Question: which of the 11 crystals that contain bismuth reaches a formation energy of -1.780 eV/atom, within 0.080 eV/atom? It is answered by calculating one candidate at a time with PBE in the unnamed plane-wave code. The table gives the known mean atomic mass of the candidates:

| candidate | structure | mean atomic mass (u) |
|---|---|---|
| AlInBiP | P3m1 | 95.44 |
| Ca2TaBiO6 | P4/mmm | 56.61 |
| TlBiTe2 | R-3m | 167.14 |
| In6BiSb | P-6m2 | 127.46 |
| YCd4BiO4 | P4/mmm | 81.15 |
| LiBiO3 | R-3 | 52.78 |
| TaBi2PO8 | Cm | 63.16 |
| Cd2Bi2O7 | C2/m | 68.62 |
| NaScBi2As2 | Pmm2 | 105.96 |
| La2AlBiO6 | P4/mmm | 60.98 |
| Ga2BiSb | R3m | 117.55 |

Among crystals that contain bismuth, a higher mean atomic mass has mostly gone with a higher formation energy in earlier results, so the search uses this as a guide.

The first candidate is YCd4BiO4, with a formation energy of -1.166 eV/atom. Since the value is too high, the search moves to a lower mean atomic mass. The choice is Ca2TaBiO6 (56.61 u), which gives -2.130 eV/atom. A straight line through the last two results puts the target at a mean atomic mass of about 65.52 u. Of the crystals left, TaBi2PO8 comes nearest (63.16 u) and gives -1.819 eV/atom. Match found. The search is complete after three runs.